This search covers 13 crystals that contain tungsten and looks for a minimum direct gap of 2.16 eV within 0.03 eV, using GFN1-xTB as implemented in tblite for one candidate after another. The following table collects the volume per atom of the candidates from earlier calculations.

<table>
<tr><th>candidate</th><th>structure</th><th>volume per atom (Å³)</th></tr>
<tr><td>WMoSe4</td><td>Pmma</td><td>19.334</td></tr>
<tr><td>W2Mo2Se7S</td><td>Pm</td><td>19.061</td></tr>
<tr><td>W3MoS8</td><td>P-6m2</td><td>17.139</td></tr>
<tr><td>W2SeS3</td><td>P2_1/m</td><td>17.500</td></tr>
<tr><td>W2Mo2SeS7</td><td>P3m1</td><td>17.495</td></tr>
<tr><td>WMoSe4</td><td>P-6m2</td><td>19.350</td></tr>
<tr><td>W3MoSe3S5</td><td>Pm</td><td>17.774</td></tr>
<tr><td>W2SeS3</td><td>R3m</td><td>17.271</td></tr>
<tr><td>W2Mo2Se5S3</td><td>Pm</td><td>18.486</td></tr>
<tr><td>W4SeS7</td><td>R3m</td><td>17.101</td></tr>
<tr><td>W3MoSe3S5</td><td>Cm</td><td>17.819</td></tr>
<tr><td>W3MoS8</td><td>Imm2</td><td>17.158</td></tr>
<tr><td>WS2</td><td>P6_3/mmc</td><td>17.078</td></tr>
</table>

A useful guide for crystals that contain tungsten: in earlier results, a larger volume per atom mostly came with a smaller minimum direct gap. We choose candidates with this in mind.

We begin with WMoSe4 (Pmma) and obtain 1.38 eV. To bring the value up we choose a smaller volume per atom: W2SeS3 (R3m) has 17.271 Å³ and gives 1.71 eV. Too low. The next candidate is WS2, with a smaller volume per atom of 17.078 Å³, and it gives 2.15 eV. This is close enough to the target of 2.16 eV, and the search ends with this crystal after three runs.